The mean nearest-neighbour distance of ZnGa4CdO8 (F-43m) depends on the pressure. Target: 2.0291 Å, tolerance 0.0020 Å. Each run is a CHGNet 0.3.0 calculation in the chgnet package. Runs are possible at 0, 2.5, 5, 7.5 and 10 GPa only.

We begin at 2.5 GPa and get 2.0177 Å.

The last result was too low. The next step follows because pressure usually brings the atoms closer together. It is 0 GPa, which gives 2.0285 Å.

Result accepted: 0 GPa, with 2.0285 Å. Total: two runs.